The target is a mean nearest-neighbour distance of 2.44 Å, within 0.03 Å. The candidates are 10 crystals that contain boron. They are calculated one after the other with MACE-MPA-0 in MACE.

Each candidate's mean atomic mass is already available. The table shows it:

| candidate | structure | mean atomic mass (u) |
|---|---|---|
| Na7LiB4O10 | P1 | 16.87 |
| Ta8B3C | P422 | 124.34 |
| GaIn2B2Sb5 | Imm2 | 92.98 |
| Mn6Zn2BN | P4/mmm | 48.52 |
| MnFeB2 | P2_1/m | 33.10 |
| GdB5C | P4mm | 31.90 |
| AlGa2BSb4 | Pm | 83.03 |
| Fe3NiB2 | Fmm2 | 41.31 |
| VMoB2 | I4_1md | 42.13 |
| ScBAsP | R3m | 40.42 |

Among crystals that contain boron, those with a higher mean atomic mass mostly have a larger mean nearest-neighbour distance. We use this trend to choose the next candidate.

We start with MnFeB2, which gives 1.95 Å. Below target. We move to a higher mean atomic mass and calculate GaIn2B2Sb5, at 92.98 u. This gives 2.47 Å. This crystal meets the target. No further candidates are needed.